### Worked example: tuning the density of SnPbO3 (I4/mcm) through the biaxial strain in the (001) plane

For SnPbO3 (I4/mcm), we look for the biaxial strain in the (001) plane at which the density comes to 9.162 g/cm³, allowing a deviation of 0.020 g/cm³. Each run uses HSE06 in VASP. Calculations are available only at the following settings: -1.5, -0.75, 0, +0.75 and +1.5 %.

A first calculation at 0 % returns 9.237 g/cm³. Physics tells us that stretching a crystal usually lowers its density. With the current value too high, the search moves to +1.5 %, which gives 9.074 g/cm³.

Drawing a straight line through the last two points gives an estimate of about +0.69 %. We run the nearest setting, +0.75 %, and get 9.156 g/cm³. That value lies close enough to the target of 9.162 g/cm³, and the search stops after three runs.